Goal of this workflow: a mean nearest-neighbour distance of 2.6826 Å (within 0.0010 Å) for AlIn2Sb2As (Pm), reached by adjusting the biaxial strain in the (010) plane. Each run is a PBE calculation in VASP. Only the following settings are available for runs: -0.5, 0, +0.5 and +1 %.

At 0 %, the first calculation comes out at 2.6694 Å. Running +0.5 % next gives 2.6759 Å. This setting was chosen because the value was too low and stretching a crystal usually moves its atoms apart. A linear estimate from the last two runs suggests +1.02 %. The nearest setting on offer is +1 %, and it gives 2.6825 Å. This is within the tolerance of the target, so the search stops here.

For reference, here are all of the runs from this section in the order they were made.

\begin{tabular}{lr}
\hline
strain (\%) & mean nearest-neighbour distance (Å) \\
\hline
0 & 2.6694 \\
0.5 & 2.6759 \\
1 & 2.6825 \\
\hline
\end{tabular}